### Setting the in-plane stress of MgZn3S4 (P3m1) by biaxial strain in the (0001) plane

This search uses PBEsol in the unnamed plane-wave code to find out at which biaxial strain in the (0001) plane the in-plane stress of MgZn3S4 (P3m1) comes to -1.1 GPa, within 0.2 GPa. Runs can be done only at -1.5, -0.75, +0.75 and +1.5 %, and at no other settings.

We start at +1.5 %, which gives 2.0 GPa.
The current value is too high. It is known that more stretching needs more tensile stress, so +0.75 % is the sensible next setting. It gives 1.0 GPa.
A linear estimate from the last two runs points to about -0.83 %. The closest setting we can use is -0.75 %, and it gives -1.1 GPa.
That is within tolerance of the target, so the search stops here after three runs.